The aim is to find which of 11 point defects in crystals that contain arsenic has a change in volume per atom of -2.3 %, within 0.1 %. The change in volume per atom is calculated for one candidate at a time with PBEsol in the unnamed plane-wave code.

For each candidate, the distance to the site's neighbours from earlier calculations is given below.

\begin{tabular}{lrrr}
\hline
candidate & crystal structure & defect & mean distance to neighbours (Å) \\
\hline
Nb4As3P & Cm & Se-doped, cell of 48 atoms & 2.590 \\
Ga3SbAs2 & P3m1 & 25\% Ge & 2.499 \\
InAs & zinc blende & 12.5\% Re & 2.378 \\
Ga4In2Sb5As & Pm & Si-doped, cell of 24 atoms & 2.608 \\
In4AsP3 & Cm & Sn-doped, cell of 32 atoms & 2.601 \\
Y4ScAs5 & I4/m & Hf-doped, cell of 40 atoms & 2.760 \\
Ge3As4 & P31c & S-doped, cell of 28 atoms & 2.414 \\
SnAs & rock salt & 12.5\% Sb & 2.942 \\
Al4As3P & Amm2 & Hg-doped, cell of 64 atoms & 2.566 \\
Al2GaAs2P & Cm & 11.1\% Te & 2.662 \\
Al4Ga2Sb3As2P & Pm & Si-doped, cell of 24 atoms & 2.484 \\
\hline
\end{tabular}

To steer the search, the trend from earlier results for point defects in crystals that contain arsenic is used. Where the distance to the site's neighbours is larger, the change in volume per atom is mostly larger as well. Si-doped Al4Ga2Sb3As2P is calculated first and gives -0.1 %. The result is too high, so the next candidate has a smaller distance to the site's neighbours: InAs with 12.5% Re, at 2.378 Å. It gives -2.3 %. This crystal is the one that was looked for, and the search ends here.